For Mn3W2Si (P6_3/mmc), we look for the strain along [0001] under uniaxial stress that gives a density of 12.610 g/cm³ within 0.008 g/cm³, using MACE-MPA-0 calculations in MACE. The setup permits runs at -3.6, -2.4, -1.2 and 0 %. No intermediate or further settings enter the calculation.

Starting at 0 %, we find 12.494 g/cm³. So far the value is too low. We know that stretching a crystal usually lowers its density. The next run therefore uses -1.2 % and returns 12.545 g/cm³. Drawing a straight line through the last two results, we expect the target at about -2.7 %. The run at -2.4 %, the nearest setting, yields 12.592 g/cm³. We keep the direction and extend it to -3.6 %. The result is 12.634 g/cm³. Between the adjacent settings -3.6 % and -2.4 % the result passes the target of 12.610 g/cm³, but neither value is close enough. The best available is -2.4 %, which gives 12.592 g/cm³. A linear estimate puts the target at about -2.9 %.